The aim is to find the biaxial strain in the (001) plane that brings the density of Sc2GeTe2Se2 (I-4m2) to 4.992 g/cm³, within 0.010 g/cm³. Each run is an r2SCAN calculation in VASP. For reference, the available settings are -1.6, -0.8, 0, +0.8 and +1.6 %, and no others.

Starting at -1.6 %, the calculation gives 5.282 g/cm³. A value that is too high calls for a change of setting, and stretching a crystal usually lowers its density. The next choice is 0 %, with a result of 5.133 g/cm³. A linear estimate from the last two runs puts the target near +1.51 %. The closest setting that can be used is +1.6 %, and it gives 4.990 g/cm³. This lies within the tolerance, so the search ends after three runs.